Crystals of two elements with a chosen density

Target: a density of 10.571 g/cm³, within 0.300 g/cm³. Candidates: 11 crystals of two elements. Method: PBE in GPAW, one calculation at a time. For each candidate the mean atomic mass is available in advance:

| candidate | structure | mean atomic mass (u) |
|---|---|---|
| YCl3 | ReO3 type | 48.81 |
| Mg3Bi2 | Pn-3m | 98.17 |
| Si5Sn3 | P3m1 | 62.07 |
| SiSn | P2/c | 73.40 |
| NbCd3 | Cu3Au type | 107.53 |
| AlCo | R-3m | 42.96 |
| Si3As4 | P-43m | 54.85 |
| TaSi | Cmmm | 104.52 |
| Sn2Pb | antifluorite | 148.21 |
| TaBe2 | cubic Laves | 66.32 |
| CoRh | C2/m | 80.92 |

The choice rests on earlier results for crystals of two elements. In these, the mean atomic mass and the density mostly rise together.

Start with TaSi. Result: 10.942 g/cm³. The last result is too high. So a crystal with a lower mean atomic mass is next: CoRh, with 80.92 u. It gives 10.522 g/cm³. The result is within the tolerance. The search ends with this crystal.